## Finding the strain along [0001] under uniaxial stress at which ZnSnO3 (R3c) reaches a set minimum direct gap

This search concerns ZnSnO3 (R3c): which strain along [0001] under uniaxial stress gives a minimum direct gap of 1.05 eV, within 0.01 eV? Each run is a PBE calculation in GPAW. Only the settings -0.75, 0, +0.75 and +1.5 % are available, so the search is limited to these values.

First setting: 0 %. Result: 1.08 eV.

Since the value is too high and one run cannot tell the direction, we also run at -0.75 %. The result is 1.11 eV.

From the last two runs, a linear estimate points to +0.75 %. Rounding to the nearest available setting, we run at +0.75 % and obtain 1.05 eV.

This is within the tolerance, so the search ends here.